Calculations with HSE06 in the unnamed code, one candidate at a time, look for a band gap of 1.59 eV within 0.30 eV among 11 crystals of space group I4/mmm. The structures used had been relaxed with PBEsol. Candidates and their known mean atomic mass:

```
candidate  mean atomic mass (u)
CoRu8                     96.39
K2Na3F5                   24.22
HgPb2Cl6                  91.97
Ba8P4H2O                  82.70
ZnGe2H6                   24.08
K2Na3Cl5                  32.44
Nb7W                     104.27
YSc2N3                    36.81
CoPt2                    149.70
K2Na3I5                   78.17
K2Na3Br5                  54.67
```

The search is guided by earlier results for crystals of space group I4/mmm: where the mean atomic mass is higher, the band gap is mostly smaller.

First candidate: CoPt2, 0.00 eV. Since the target is undershot, the next candidate is CoRu8, whose mean atomic mass is lower at 96.39 u, and it returns 0.00 eV. Below the target, so a lower mean atomic mass is tried next. K2Na3I5, at 78.17 u, gives 4.68 eV. A straight line through the last two results gives a mean atomic mass of about 90.20 u. The nearest candidate left, HgPb2Cl6 with 91.97 u, gives 1.73 eV. Match found after four runs: this crystal meets 1.59 eV within tolerance.